The question is which strain along [010] under uniaxial stress brings the band gap of MgCd2SnO4 (Amm2) to 1.088 eV, within 0.008 eV. Calculations with HSE06@PBE in GPAW answer it. The calculations use structures relaxed earlier with r2SCAN+D3(BJ). The available settings are limited to -2, -1, 0, +1 and +2 %.

Starting at 0 %, the calculation gives 1.164 eV. The result exceeds the target, but one point does not fix the direction. Second run at -2 %: 1.084 eV. This is within tolerance. The search ends.